**Search among crystals of two elements for a specified density**

The aim is to find which of 10 crystals of two elements has a density of 7.667 g/cm³, to within 0.300 g/cm³. The density is calculated for one candidate at a time with PBEsol in Quantum ESPRESSO 7.5. The search is guided by the mean atomic mass, which is already known for all candidates:

```
candidate,mean atomic mass (u)
ZrGe2 (Cmcm),78.8
InPd (CsCl type),110.6
TiAl4 (I4/mmm),31.2
Al2Cu (I4/mcm),39.2
CsSb2 (cubic Laves),125.5
YS (rock salt),60.5
V3Mo (Cmcm),62.2
TaCo (WC type),119.9
NbAl3 (Cmmm),43.5
KO (P6_3/mmc),27.5
```

Previous results show a tendency, within crystals of two elements, for a higher mean atomic mass to go with a higher density. This informs the order in which candidates are examined.

First to be calculated is KO, with a density of 2.626 g/cm³. This is too low, so a crystal with a higher mean atomic mass comes next: ZrGe2, whose mean atomic mass is 78.8 u. It gives 7.380 g/cm³. The result is within tolerance of the target, which identifies this as the crystal sought.